Among 10 crystals with the fluorite structure, one is to be found whose phonon-limited resistivity at 300 K equals 6.97 μΩ cm within a tolerance of 0.30 μΩ cm. The candidates are calculated one after another, with PBEsol in the unnamed code.

Earlier calculations give the Drude plasma energy of the candidates, which is tabulated below.

```
candidate  Drude plasma energy (eV)
LuH2                          5.134
IrSn2                         5.976
LaH2                          3.932
VH2                           5.177
CuSn2                         8.823
CoSi2                         6.470
PtSn2                         5.859
ScH2                          4.792
NbH2                          6.039
NiSi2                         5.504
```

Earlier results for crystals with the fluorite structure show a tendency for a higher Drude plasma energy to go with a lower phonon-limited resistivity at 300 K, and this tendency guides the search.

The first candidate chosen is CoSi2. Its phonon-limited resistivity at 300 K is calculated as 9.07 μΩ cm.

As the result is too high, CuSn2 is taken next, its Drude plasma energy of 8.823 eV being higher. The calculation gives 7.00 μΩ cm.

Since the target of 6.97 μΩ cm is met within the tolerance, this crystal is taken as the answer.